Selecting a candidate by ionisation energy from films that contain antimony

Question: which of 11 films that contain antimony has an ionisation energy of 5.291 eV, within 0.020 eV? The ionisation energy is calculated for one candidate at a time with LDA in CP2K 2026.2. Relaxation of the crystal structures had been carried out with r2SCAN beforehand.

From earlier calculations, the band gap of each candidate is:

| candidate | crystal structure | film | band gap (eV) |
|---|---|---|---|
| In3SbAsP(010) | Cm | 8.7 Å | 0.886 |
| Al5SbAs3P(010) | Cm | 6.1 Å | 0.208 |
| Al2GaInSb4(010) | Cm | 4.4 Å | 1.212 |
| InSb(10-10) | wurtzite | 4.0 Å | 1.112 |
| Al2Ga3InSb6(010) | Cm | 19.7 Å | 0.423 |
| BSbO4(110) | I4_1/amd | 8.9 Å | 1.447 |
| Al3Ga2Sb5(11-20) | R3m | 8.7 Å | 0.724 |
| In5Sb2As3(100) | I-4m2 | 8.9 Å | 0.550 |
| CdSiSbN(11-20) | P3m1 | 3.9 Å | 1.678 |
| GaIn2Sb3(010) | Imm2 | 13.5 Å | 0.246 |
| In5Sb3P2(100) | Imm2 | 8.9 Å | 0.893 |

Guided by earlier results for films that contain antimony, where a larger band gap mostly came with a higher ionisation energy, the search picks candidates accordingly.

First up is BSbO4(110), at 8.305 eV. Next, Al5SbAs3P(010), picked for its smaller band gap of 0.208 eV because the last value was too high. It returns 5.303 eV. Since this crystal fits, the search stops after two runs.